A crystal with a chosen minimum optical phonon frequency from among crystals of space group R3m

Among 14 crystals of space group R3m, we look for one whose minimum optical phonon frequency comes to 63 cm⁻¹ within 3 cm⁻¹, calculating the minimum optical phonon frequency with SevenNet-0 in SevenNet 0.13.0 for one candidate after another.

For each of the candidates, the bulk modulus has been determined in previous calculations. The values are as follows.

| candidate | bulk modulus (GPa) |
|---|---|
| TiMoC | 172.63 |
| Ba3Na2Sr3 | 19.02 |
| Ga3InSb2P2 | 46.78 |
| Sr2ClF3 | 42.17 |
| Zn4CdO5 | 119.83 |
| Si4GeSn2 | 59.27 |
| Ga5SbAs4 | 51.58 |
| Zn2Al2CdO6 | 149.21 |
| Zn4HgS5 | 64.08 |
| Hf2Ti2TaN5 | 283.09 |
| Si4Ge2SnC3 | 116.85 |
| Co3Ni3Pd | 216.00 |
| In7Ni4Sb | 76.80 |
| GeSnCO | 102.89 |

Among crystals of space group R3m, a higher bulk modulus has mostly gone together with a higher minimum optical phonon frequency in earlier results. The search makes use of this tendency.

Taking Zn4HgS5 as the first candidate, we obtain a minimum optical phonon frequency of 32 cm⁻¹. As the last result is too low, we move to Zn4CdO5, whose bulk modulus is higher at 119.83 GPa, and obtain 41 cm⁻¹. The last two results, read as a straight line, place the target at a bulk modulus of about 256.11 GPa. This points to Hf2Ti2TaN5, the nearest of the remaining candidates at 283.09 GPa, which gives 69 cm⁻¹. The value is above the target, and the next candidate is therefore Co3Ni3Pd, whose bulk modulus of 216.00 GPa is lower. Its result is 46 cm⁻¹. With the value of 69 cm⁻¹ for Hf2Ti2TaN5 as the nearest result, the search has reached its end. What has been computed so far, read together with the rule that shaped the search, requires a bulk modulus between 216.00 GPa and 283.09 GPa. Among the candidates still untried, none has a bulk modulus in that range.